This section asks one question. What strain along [11-20] under uniaxial stress gives Ga2InN3 (P6_3mc) a band gap of 0.583 eV, within 0.005 eV? Runs with LDA in GPAW 26.7.0 settle it. All structures were first relaxed with r2SCAN. The calculations here used those structures. Only the settings 0, +1, +2 and +3 % are available for runs.

We start at 0 %. The result is 0.623 eV.

The search started from an extreme setting. That run gave a value that was too high. All remaining settings therefore lie on one side. The next choice was +1 %, which gave 0.585 eV. This matches the target within the tolerance, so the search ends after two runs.